Calculations with RPBE, run in SIESTA, are used to find the biaxial strain in the (110) plane that gives CdZnS2 (P-4m2) an in-plane stress of 0.615 GPa within 0.060 GPa. The available settings are limited to -1, -0.5, +0.5 and +1 %, and no runs can be made at other values.

At +0.5 %, the first calculation yields 0.358 GPa. As more stretching needs more tensile stress, and the present result is too low, the setting +1 % lies on the appropriate side. Its run gives 0.613 GPa. This agrees with the target of 0.615 GPa within the tolerance. The search stops.